**Finding the pressure that gives KLaSn2O6 (P4/mmm) a target mean nearest-neighbour distance**

For KLaSn2O6 (P4/mmm), I need the pressure that brings the mean nearest-neighbour distance to 2.142 Å, within 0.002 Å. The runs use PBEsol in Quantum ESPRESSO. I can only run the calculation at 0, 2.5, 5, 7.5 and 10 GPa.

At 0 GPa the result is 2.184 Å. I need to correct a value that is too high. Given that pressure usually brings the atoms closer together, the setting to try is 2.5 GPa. It yields 2.173 Å. From a straight line through the last two runs: about 9.5 GPa. Next run at 10 GPa, the closest I can use. Result: 2.143 Å. This is close enough to 2.142 Å. The search ends after three runs.